Screening of crystals of the Cu3Au type that contain ruthenium for a target longitudinal speed of sound

Using UPET and PET-OMAD-S, the longitudinal speed of sound of 9 crystals of the Cu3Au type that contain ruthenium is calculated one candidate at a time until a value of 4.722 km/s within 0.050 km/s is found.

For each candidate, the mean nearest-neighbour distance has been obtained in earlier calculations. The values are as follows.

```
candidate,mean nearest-neighbour distance (Å)
Pd3Ru,2.7171
IrRu3,2.6741
Ir3Ru,2.6963
Pt3Ru,2.7408
RhRu3,2.6644
PtRu3,2.6861
TaRu3,2.7234
PdRu3,2.6791
Rh3Ru,2.6685
```

The choice is guided by earlier results for crystals of the Cu3Au type that contain ruthenium, in which a larger mean nearest-neighbour distance mostly came with a lower longitudinal speed of sound. A value of 5.379 km/s is calculated for the first candidate, Pd3Ru. As the last value lies above the target, Pt3Ru, with a larger mean nearest-neighbour distance of 2.7408 Å, follows. It yields 4.700 km/s. This result is close enough to 4.722 km/s, and the crystal is taken as the one sought. In total, two runs were made.